**Finding the share of Ge replaced by C that gives Si5Ge6Sn (Cm) a target longitudinal speed of sound**

At which share of Ge replaced by C does the longitudinal speed of sound of Si5Ge6Sn (Cm) reach 5.82 km/s, within 0.10 km/s? I answer this with PET-OMat-S calculations in UPET 0.3.1. Only the settings 0, 16.7, 50, 83.3 and 100 % can be calculated here.

Starting at 50 %, I get 6.74 km/s.

Too high so far. Since a single run does not fix the direction, I run at 100 % as well and get 9.90 km/s.

I turn to the other side with 16.7 %, as the last step went the wrong way. This gives 5.87 km/s.

This is within the tolerance, so I stopped after three runs.